## Determination of the biaxial strain in the (001) plane that yields a prescribed mean nearest-neighbour distance in La2LuYO6 (P2_1/c)

A sequence of runs with MACE-MPA-0 in MACE is carried out to identify the biaxial strain in the (001) plane at which the mean nearest-neighbour distance of La2LuYO6 (P2_1/c) equals 2.2686 Å within 0.0009 Å. The settings considered here are restricted to 0, +1, +2 and +3 %.

The first run, at 0 %, yields 2.2495 Å. It is known that stretching a crystal usually moves its atoms apart. With the current value too low, the calculation was therefore repeated at +2 %, which yielded 2.2641 Å. A linear estimate from the last two runs places the target near +2.6 %. The closest setting available is +3 %, and it yields 2.2682 Å. The target is thus reached within the tolerance, and the search was completed after three runs.

A complete list of the runs, arranged chronologically, is given in the following table.

| strain (%) | mean nearest-neighbour distance (Å) |
|---|---|
| 0 | 2.2495 |
| 2 | 2.2641 |
| 3 | 2.2682 |